Goal: pick, from 12 crystals that contain calcium, a crystal with a Young's modulus of 121 GPa within 5 GPa. The Young's modulus comes from MACE-MPA-0 runs in MACE, one candidate at a time.

We already know the volume per atom of each candidate from earlier calculations, listed here.

| candidate | structure | volume per atom (Å³) |
|---|---|---|
| SrCaZr2O6 | Pmm2 | 14.90 |
| Ca2ScNbO6 | Pmm2 | 13.92 |
| CaZrAl2O6 | P4/mmm | 10.00 |
| CaSc2Si2O8 | P-3c1 | 14.95 |
| CaAlGaTe4 | I222 | 32.62 |
| Ca4SeS3O12 | Pm | 14.46 |
| SrCa2Te3 | C2/m | 34.51 |
| Ca3SbN | Pm-3m | 23.07 |
| Ca6GaN5 | P6_3/mcm | 17.51 |
| CaIrSO2 | P4/mmm | 15.26 |
| BaCa3 | Fm-3m | 46.38 |
| Ca2PtRhO6 | C2/m | 11.66 |

Earlier results for crystals that contain calcium show that a larger volume per atom mostly goes with a lower Young's modulus. This guides the choice of the next candidate.

The search begins with Ca3SbN. Its Young's modulus comes out at 106 GPa. Below target. Next comes Ca6GaN5, with a smaller volume per atom (17.51 Å³), and the result is 78 GPa. The value for Ca6GaN5 goes the wrong way despite its volume per atom. The rule of thumb has limits, and the search carries on. To raise the value, we pick a crystal with a smaller volume per atom, Ca2PtRhO6 at 11.66 Å³. It gives 168 GPa. From the last two results, a linear estimate gives a volume per atom of about 14.71 Å³. The closest candidate left is SrCaZr2O6 (14.90 Å³), which gives 120 GPa. That value meets the target, which identifies this crystal and ends the search.